Using PBEsol in GPAW, I searched for the thickness of a film with (001) faces that gives NbW2 (I4/mmm) a density of states near the Fermi level of 1.7 states/eV per atom, within 0.1 states/eV per atom. Before these calculations, the structures were relaxed with PBE. The available settings are 4.8, 9.7, 14.5 and 19.4 Å, and I have no runs between them.

The run at 19.4 Å comes first and gives 1.0 states/eV per atom. The first run uses the setting at one end of the range and gives a value that is too low. Only settings on one side remain, so 9.7 Å comes next. It gives 1.6 states/eV per atom. That is close enough to the target of 1.7 states/eV per atom, and the search ends here.